For VPt2Si3 (Pmc2_1), the biaxial strain in the (001) plane is varied until the calculated density equals 10.235 g/cm³ within 0.030 g/cm³. All runs use PBEsol in SIESTA. Calculations are available only at the settings -2.4, -1.2, 0, +1.2 and +2.4 %.

The first run, at -2.4 %, gives 10.570 g/cm³.
At this stage the value was too high. It is known that stretching a crystal usually lowers its density. The search therefore turned to -1.2 %, and the result was 10.406 g/cm³.
From the last two runs, a linear estimate puts the target at roughly +0.1 %. At 0 %, the nearest setting available, the result is 10.243 g/cm³.
That result is within the tolerance, and the search is complete after three runs.